Calculations with MACE-MPA-0 in MACE 0.3.16 are used to identify which of 13 crystals of space group P3m1 that contain carbon has an elastic constant C12 of 74 GPa, within 6 GPa. The candidates are treated one at a time. The table below gives, for each candidate, the volume per atom from earlier calculations.

```
candidate    volume per atom (Å³)
Ti3Al2W3C4                   12.3
Zr3Ta2CrC6                   11.6
NbGeSnC                      18.5
WMoSiC                       12.5
TiTa3Nb4C4                   13.9
TaVMoC3                      10.3
HfTa4NbC2N4                  11.2
Nb4MoCN4                     10.9
TiMoCN                       10.2
Nb6WC2N5                     11.0
Ti2SnCN2                     11.0
TiNbWC3                      10.6
Si2GeSnC2                    15.8
```

In earlier results for crystals of space group P3m1 that contain carbon, the volume per atom and the elastic constant C12 mostly move in opposite directions: a larger volume per atom goes with a lower elastic constant C12. This is used to select candidates. The first candidate is TaVMoC3, whose elastic constant C12 comes out as 220 GPa. With the value too high, Si2GeSnC2 is chosen next for its larger volume per atom of 15.8 Å³. Its result is 75 GPa. This identifies the crystal sought, after two runs.